Searching crystals that contain boron for a given maximum atomic spin moment

Take 11 crystals that contain boron. We're looking for a maximum atomic spin moment of 1.91 μB, to within 0.04 μB. We compute one candidate at a time, with PBE in GPAW 26.7.0. The structures weren't relaxed with the same method. That was done beforehand with PBEsol. We already know the density of states near the Fermi level of each candidate from earlier calculations. Here they are.

\begin{tabular}{lr}
\hline
candidate & DOS within 0.2 eV of the Fermi level (states/eV per atom) \\
\hline
FeWMoB2 (Cmmm) & 0.504 \\
FeNiB2 (Amm2) & 0.427 \\
Fe3CoB4 (Pm) & 0.691 \\
FeCo2NiB2 (Cm) & 1.037 \\
MnW2B2 (P4/mbm) & 0.463 \\
VMnAl2B2 (Amm2) & 0.429 \\
FeNi3B4 (Cm) & 0.376 \\
FeCoNi2B2 (Fmm2) & 0.928 \\
FeNiB (Fmmm) & 0.829 \\
FeCo2NiB2 (Fmm2) & 1.006 \\
FeCoB (Ima2) & 0.711 \\
\hline
\end{tabular}

In crystals that contain boron, earlier results link the two. A higher density of states near the Fermi level mostly means a larger maximum atomic spin moment. We let that steer the choice.

For Fe3CoB4, the maximum atomic spin moment is 1.22 μB. That's our starting point. That's below the target. We go for a higher density of states near the Fermi level: FeCo2NiB2 (Cm), with 1.037 states/eV per atom. Result: 1.91 μB. That is close enough to 1.91 μB. We are done after two runs.